Candidates are drawn from 12 crystals that contain aluminium, and for each in turn the shear modulus is calculated with PBEsol in the unnamed code. The aim is a value of 46.8 GPa, within 4.0 GPa. The table below lists the volume per atom for each candidate, taken from earlier calculations.

<table>
<tr><th>candidate</th><th>volume per atom (Å³)</th></tr>
<tr><td>Nb2Al3Ni (P6_3/mmc)</td><td>14.6</td></tr>
<tr><td>AlGa3Bi2As2 (Cmm2)</td><td>27.0</td></tr>
<tr><td>TaAlRu2 (Heusler)</td><td>14.4</td></tr>
<tr><td>AlGa5SbP5 (P3m1)</td><td>21.4</td></tr>
<tr><td>TiAl2Mo3C2 (P3m1)</td><td>13.1</td></tr>
<tr><td>TiNbAl6 (Cmmm)</td><td>15.6</td></tr>
<tr><td>Al2GaCd3Bi3Te3 (Cm)</td><td>32.9</td></tr>
<tr><td>Al3Ag (I4/mmm)</td><td>16.4</td></tr>
<tr><td>Ta6AlNi (Pm-3)</td><td>16.5</td></tr>
<tr><td>Al10WMo (P312)</td><td>15.1</td></tr>
<tr><td>Al2AsP (R-3m)</td><td>17.0</td></tr>
<tr><td>AlGaInAs3 (Cm)</td><td>24.4</td></tr>
</table>

For crystals that contain aluminium, earlier calculations indicate that the shear modulus is mostly lower where the volume per atom is larger. The selection of candidates follows this trend.

The search begins with Al10WMo, which gives 101.9 GPa. The value lies above the target, so AlGa5SbP5, whose volume per atom of 21.4 Å³ is larger, is calculated next, giving 39.4 GPa. The result falls short of the target. The next candidate is therefore Al2AsP, whose volume per atom is smaller at 17.0 Å³, and it yields 48.6 GPa. The result falls within the tolerance of the target, so this is the crystal being sought.